### Screening point defects in crystals that contain nitrogen for a given change in volume per atom

Which of 14 point defects in crystals that contain nitrogen has a change in volume per atom of 1.084 %, within 0.200 %? The change in volume per atom is calculated with r2SCAN+D3(BJ) in the unnamed code, one candidate at a time. The distance to the site's neighbours of each candidate is known from earlier calculations. The values are listed below.

```
candidate     crystal structure                      defect  mean distance to neighbours (Å)
HfTi4N5                    R-3m   O-doped, cell of 40 atoms                             2.24
Mg2PN3                   Cmc2_1  In-doped, cell of 48 atoms                             2.31
YN                    rock salt  As-doped, cell of 54 atoms                             2.63
MgGeN2                   Pna2_1   B-doped, cell of 32 atoms                             1.61
Ga3AlN4                    P3m1   S-doped, cell of 32 atoms                             2.27
AlIn3N4                      Pm  Ge-doped, cell of 32 atoms                             1.92
YScInN3                    I4mm  Si-doped, cell of 30 atoms                             2.59
AgBC4N4                   P-43m  Se-doped, cell of 40 atoms                             1.69
ScAlGa2In2N6                 Cm  Se-doped, cell of 36 atoms                             2.54
ScAlGa4N6                    Cm   S-doped, cell of 36 atoms                             2.32
Sc7InN8                    C2/m  Hf-doped, cell of 48 atoms                             2.21
Nb4N5                      I4/m   C-doped, cell of 36 atoms                             2.15
AlGaPN                      R3m  Si-doped, cell of 28 atoms                             2.31
Si2GeN4                    Imma   O-doped, cell of 28 atoms                             2.01
```

Earlier work on point defects in crystals that contain nitrogen shows a trend. A larger distance to the site's neighbours mostly comes with a larger change in volume per atom. The next candidate is chosen with this in mind.

For S-doped ScAlGa4N6, the first candidate, the change in volume per atom is 3.692 %.

The result is too high. We turn to a smaller distance to the site's neighbours and choose O-doped Si2GeN4 (2.01 Å). It yields 1.047 %.

This is the crystal that was looked for. The search took two runs.